I wanted to know at which biaxial strain in the (001) plane the volume per atom of Al5GaAs6 (Pmm2) reaches 23.2 Å³, within 0.1 Å³. I answered this with calculations using PBE in VASP. I can only run the calculation at the following settings: -3, -1.5, 0, +1.5 and +3 %.

A first calculation at -3 % gives 22.8 Å³.

So far the value is too low. Since stretching a crystal usually gives it more volume, I moved to -1.5 %, which gives 23.2 Å³. The result meets the target of 23.2 Å³ within the tolerance, so the search ends after two runs.